Which of 12 point defects in crystals that contain arsenic has a defect formation energy of 0.951 eV, within 0.100 eV? The defect formation energy is calculated with LDA in VASP, one candidate at a time.

The outward shift of the neighbours of each candidate is known from earlier calculations and is listed below.

<table>
<tr><th>candidate</th><th>crystal structure</th><th>defect</th><th>mean outward shift of neighbours (Å)</th></tr>
<tr><td>Sc2ZrAs2Se2</td><td>Pmmm</td><td>Se-on-As antisite (4-fold site), cell of 28 atoms</td><td>0.01</td></tr>
<tr><td>Al5GaSb4As2</td><td>C2</td><td>Sb vacancy (next to 3 Al and 1 Ga), cell of 35 atoms</td><td>−0.24</td></tr>
<tr><td>Al5SbAs3P</td><td>R3m</td><td>Sb-on-P antisite, cell of 40 atoms</td><td>0.18</td></tr>
<tr><td>VCd2AsO7</td><td>Cm</td><td>O vacancy (site 3 of 5), cell of 32 atoms</td><td>−0.14</td></tr>
<tr><td>AlGa2In2As5</td><td>Cm</td><td>As vacancy (next to 3 Ga and 1 In), cell of 29 atoms</td><td>−0.23</td></tr>
<tr><td>AlB3As2P2</td><td>R3m</td><td>Al-on-As antisite (4-fold site), cell of 32 atoms</td><td>0.08</td></tr>
<tr><td>Ga3SbAsP</td><td>P3m1</td><td>As-on-P antisite, cell of 24 atoms</td><td>0.06</td></tr>
<tr><td>Al3In2As3P2</td><td>R3m</td><td>As-on-In antisite (next to 3 As and 1 P), cell of 30 atoms</td><td>0.00</td></tr>
<tr><td>Al6Sb2As3P</td><td>Pmm2</td><td>As vacancy (site 2 of 3), cell of 23 atoms</td><td>−0.12</td></tr>
<tr><td>AlGaIn2SbAs3</td><td>Pm</td><td>In-on-Sb antisite, cell of 32 atoms</td><td>−0.03</td></tr>
<tr><td>In2SbAs3</td><td>P-6m2</td><td>Sb vacancy, cell of 23 atoms</td><td>0.02</td></tr>
<tr><td>GaInAs2</td><td>P-4m2</td><td>In-on-Ga antisite, cell of 32 atoms</td><td>0.14</td></tr>
</table>

For point defects in crystals that contain arsenic, earlier results link a larger outward shift of the neighbours to a lower defect formation energy in most cases. The choice of the next candidate follows this trend.

1. The first candidate is the O vacancy in VCd2AsO7, with a defect formation energy of 4.642 eV.
2. The result is too high. A crystal with a larger outward shift of the neighbours follows, the Sb-on-P antisite in Al5SbAs3P at 0.18 Å, and gives 0.995 eV.

The result lies within the tolerance, so this crystal is the one sought. The search took two runs.